We search 12 crystals that contain oxygen for a density of 5.42 g/cm³, within 0.20 g/cm³, calculating one candidate at a time with MACE-MPA-0 in MACE 0.3.16. What we know beforehand is the mean atomic mass of every candidate, listed here:

```json
[
  {"candidate": "CaPtO3", "structure": "Cmcm", "mean atomic mass (u)": 57},
  {"candidate": "Lu3GeN3O2", "structure": "Fmm2", "mean atomic mass (u)": 75},
  {"candidate": "GeSnO4", "structure": "Imm2", "mean atomic mass (u)": 43},
  {"candidate": "LaY2ScSi4O14", "structure": "C2", "mean atomic mass (u)": 32},
  {"candidate": "AlGaCu2O4", "structure": "P-6m2", "mean atomic mass (u)": 36},
  {"candidate": "Ba2SiGeO6", "structure": "P2_1", "mean atomic mass (u)": 47},
  {"candidate": "Y3ScO6", "structure": "R-3", "mean atomic mass (u)": 41},
  {"candidate": "TiSiO4", "structure": "Pmn2_1", "mean atomic mass (u)": 23},
  {"candidate": "TaO2", "structure": "Pa-3", "mean atomic mass (u)": 71},
  {"candidate": "Mg2ZnCdO4", "structure": "C2/m", "mean atomic mass (u)": 36},
  {"candidate": "YGa2InO6", "structure": "P-3m1", "mean atomic mass (u)": 44},
  {"candidate": "TiRuO3", "structure": "R3c", "mean atomic mass (u)": 39}
]
```

Among crystals that contain oxygen, a higher mean atomic mass has mostly gone together with a higher density in earlier results. This trend, which we apply only within crystals that contain oxygen, guides our choice.

Beginning with CaPtO3, we find a density of 7.98 g/cm³. The result is too high, so we pick TiRuO3, which has a lower mean atomic mass of 39 u. Its calculation gives 6.27 g/cm³. On a straight line through the last two points, the target corresponds to a mean atomic mass of about 30 u. We therefore take LaY2ScSi4O14, whose mean atomic mass of 32 u is the closest left, and obtain 3.94 g/cm³. That is too low, so the next candidate should have a higher mean atomic mass: AlGaCu2O4, with 36 u, which gives 5.50 g/cm³. The search is thus finished after four runs, since this crystal is the one we set out to find.